A crystal with a refractive index of 4.25, within a tolerance of 0.10, is sought among 13 crystals that contain palladium. Calculations are performed one crystal at a time, with PBEsol in VASP.

The band gap of each candidate is known from earlier calculations and is listed below.

| candidate | structure | band gap (eV) |
|---|---|---|
| LiHfAlPd | F-43m | 0.8 |
| CsRbPdCl6 | F-43m | 1.3 |
| K2PdC2 | P-3m1 | 1.3 |
| Rb2PdBr4 | P4/mmm | 1.3 |
| Ca4PdO6 | R-3c | 1.8 |
| TiPdGe | half-Heusler | 0.7 |
| Cs2PdF6 | Fm-3m | 2.3 |
| Rb2PdF6 | Fm-3m | 2.3 |
| KNaPdH4 | I-4m2 | 2.3 |
| Cs2Pd3S4 | Fmmm | 1.3 |
| K2PdBrCl3 | Amm2 | 1.3 |
| Li2PdH4 | I4/mmm | 1.1 |
| K2PdO2 | Immm | 1.3 |

The choice of candidates is guided by earlier results for crystals that contain palladium, in which a larger band gap mostly goes with a lower refractive index.

The search begins with K2PdBrCl3, giving 1.71.

As the last result is too low, TiPdGe, with a smaller band gap (0.7 eV), was calculated next and gave 4.65.

A straight line through the last two results put the target at a band gap of about 0.8 eV. Of the remaining candidates, LiHfAlPd came nearest (0.8 eV) and gave 4.49.

Since the value was above the target, Li2PdH4 was tried next, with a larger band gap of 1.1 eV. The result was 2.27.

After four runs, the search was concluded. According to the guiding rule and the values computed so far, a suitable crystal would be expected to have a band gap in the range from 0.8 eV to 1.1 eV. None of the remaining candidates lies in this range. Of the crystals examined, LiHfAlPd came closest, with 4.49.